Biaxial strain in the (001) plane and the in-plane stress of ZrHfTiN3 (Imm2)

This part of the data set records a search for the biaxial strain in the (001) plane that brings the in-plane stress of ZrHfTiN3 (Imm2) to 6.24 GPa, to within 0.70 GPa, using calculations with PET-MAD-S 1.6 in UPET 0.3.1. Because runs are possible only at -1.6, -0.8, +0.8 and +1.6 %, any setting outside this list lies beyond what the data set can address.

The initial run is made at +0.8 % and gives 3.43 GPa. The result up to here was too low. Given that more stretching needs more tensile stress, the appropriate next setting was +1.6 %, and it gave 6.71 GPa. The result falls within the tolerance around the target 6.24 GPa, which ended the search after two runs.